Here is how I looked for the pressure that brings the lattice parameter a of SiGe (Cm) to 14.102 Å, within 0.010 Å. All runs used PET-MAD-S 1.6 in UPET 0.3.1. Runs are possible at 0, 1, 2 and 3 GPa and at no setting in between.

At 2 GPa, the first result was 14.031 Å. With the current value too low, and given that pressure usually shortens the lattice parameters, the sensible next step was 1 GPa. It produced 14.104 Å. With that, the target of 14.102 Å is met within the tolerance, and the search is done. An interpolation between the runs places exactly 14.102 Å at about 1.03 GPa.